### Candidate search for a given minimum direct gap among films that contain fluorine

11 films that contain fluorine are candidates. Goal: minimum direct gap 6.611 eV within 0.200 eV. The minimum direct gap of each is computed in turn with r2SCAN in VASP.

Previously calculated mean nearest-neighbour distances of the candidates are as follows.

| candidate | crystal structure | film | mean nearest-neighbour distance (Å) |
|---|---|---|---|
| PbF2(001) | Pnma | 15.3 Å | 2.40 |
| BaSrF4(100) | P4/nmm | 6.3 Å | 2.52 |
| PbClF(11-20) | P6_3/mmc | 6.4 Å | 2.52 |
| LuF3(11-20) | P-3m1 | 5.8 Å | 2.15 |
| BeF2(0001) | P3_121 | 12.2 Å | 1.51 |
| CaZnF4(001) | I4_1/a | 11.0 Å | 1.98 |
| CsSbF6(11-20) | R-3 | 3.8 Å | 2.04 |
| LaSeF(11-20) | P6_3/mmc | 4.2 Å | 2.54 |
| RbNaF2(110) | P4/mmm | 5.3 Å | 2.41 |
| NaBF4(100) | Cmcm | 10.2 Å | 1.55 |
| Rb2SiF6(110) | Fm-3m | 9.2 Å | 1.97 |

For films that contain fluorine, earlier results indicate that minimum direct gaps mostly fall as mean nearest-neighbour distances rise. Candidates are chosen accordingly.

Candidate 1, LaSeF(11-20): minimum direct gap 2.325 eV.

Below target. NaBF4(100), whose mean nearest-neighbour distance is smaller at 1.55 Å, gives 9.034 eV.

By a linear estimate from the last two results, the target lies at about 1.91 Å in mean nearest-neighbour distance. Next is Rb2SiF6(110) (1.97 Å): 7.631 eV.

Linear estimate: target at mean nearest-neighbour distance ≈ 2.28 Å. The closest remaining candidate, PbF2(001) at 2.40 Å, gives 5.112 eV.

The last two results, joined by a straight line, place the target near a mean nearest-neighbour distance of 2.14 Å. LuF3(11-20), with 2.15 Å, is closest of those left. Result: 6.529 eV.

This crystal matches the target of 6.611 eV. The search ends after five runs.